I wanted one of 11 crystals of space group Pmm2 that contain vanadium with a maximum zone-centre phonon frequency without LO shift of 236.6 cm⁻¹, within 10.0 cm⁻¹. The candidates were calculated one by one with PET-OMat-S in UPET 0.3.1.

Earlier calculations give the following volume per atom for the candidates:

| candidate | volume per atom (Å³) |
|---|---|
| Zr2TiVSi4 | 16.134 |
| TaVN2 | 9.849 |
| Hf4Ta3VSi8 | 16.672 |
| Ti2VMoSi4 | 14.525 |
| Ba2VAlO6 | 12.746 |
| Zr2TaVSi4 | 16.696 |
| ScTa2V | 18.307 |
| Ti2TaVSi4 | 14.760 |
| VCrN2 | 8.286 |
| VRe3P4 | 13.952 |
| TiTaV2Si4 | 14.415 |

For crystals of space group Pmm2 that contain vanadium, earlier results suggest that those with a larger volume per atom mostly have a lower maximum zone-centre phonon frequency without LO shift. That helps narrow down which candidate to try.

I started with TiTaV2Si4, which gives 425.0 cm⁻¹. That's too high, so next is a crystal with a larger volume per atom: ScTa2V, at 18.307 Å³. It gives 239.0 cm⁻¹. It's within the tolerance, so this is the one. Total: two runs.